This search looks for the pressure that gives InCuO2 (P6_3/mmc) a volume per atom of 12.92 Å³, within 0.03 Å³. All runs use LDA in SIESTA 5.4.2. Runs can only be done at the following settings: 0, 2, 4 and 8 GPa.

Starting at 0 GPa, we get 13.28 Å³. The value so far is too high. Since pressure lowers the volume per atom, the next setting to try is 2 GPa, and it gives 13.09 Å³.

From a straight line through the last two points, the target should be at roughly 3.8 GPa. At 4 GPa, the nearest setting, we get 12.92 Å³. The target of 12.92 Å³ is met within the tolerance, and the search ends here.